# Adjusting the biaxial strain in the (001) plane to obtain the required density of states near the Fermi level in KGdIr2Se6 (P4/mmm)

This section determines, by PBE calculations in VASP, the biaxial strain in the (001) plane that brings the density of states near the Fermi level of KGdIr2Se6 (P4/mmm) to 0.826 states/eV per atom with a tolerance of 0.004 states/eV per atom. The available runs are restricted to -1.2, 0, +1.2 and +2.4 %.

Run one is made at 0 % and gives 0.792 states/eV per atom.

The value is too low. With only one point there is no indication of direction, so a second run follows at +2.4 %, giving 0.742 states/eV per atom.

A straight line through the last two runs reaches the target at about −1.6 %. The nearest available setting is −1.2 %, which gives 0.824 states/eV per atom.

This is within tolerance of the target, so the search ends here.

The following table sets out all of the runs above, in the order in which they were performed.

| strain (%) | DOS within 0.2 eV of the Fermi level (states/eV per atom) |
|---|---|
| 0 | 0.792 |
| 2.4 | 0.742 |
| −1.2 | 0.824 |